Finding the strain along [001] under uniaxial stress at which TiVO4 (I-4m2) reaches the wanted transverse strain

The task is to find the strain along [001] under uniaxial stress giving TiVO4 (I-4m2) a transverse strain of 0.131 %, to within 0.030 %. Runs are done with PBE in VASP. Only the settings -1, -0.5, +0.5 and +1 % are available for runs.

We start at +0.5 % and obtain -0.143 %. The value so far is too low. Since a crystal that is stretched in one direction usually shrinks across it, the next run used -0.5 %, which gave 0.138 %. The target, 0.131 %, is met within tolerance. Search complete.